### Tuning the volume per atom of Nb5Cu4Si4 (I4/m) by biaxial strain in the (001) plane

At which biaxial strain in the (001) plane does the volume per atom of Nb5Cu4Si4 (I4/m) reach 14.47 Å³, within 0.01 Å³? I answer this question with calculations using PBE in VASP 6.6.1. Calculations are available only at the following settings: -0.5, 0, +0.5 and +1 %.

The run at +1 %, with which I began, gives 14.71 Å³. The search has so far produced a value that is too high. As stretching a crystal usually gives it more volume, the setting to try next is +0.5 %. Its result is 14.63 Å³.

On a linear estimate from the last two runs, the target lies at about -0.50 %. The next run was therefore at -0.5 %, which is as close as the settings allow, and it gives 14.47 Å³. The result falls within the tolerance, and three runs were enough to reach it.

The table below lists all the runs described above, in the order in which I made them.

```
strain (%)  volume per atom (Å³)
1                          14.71
0.5                        14.63
-0.5                       14.47
```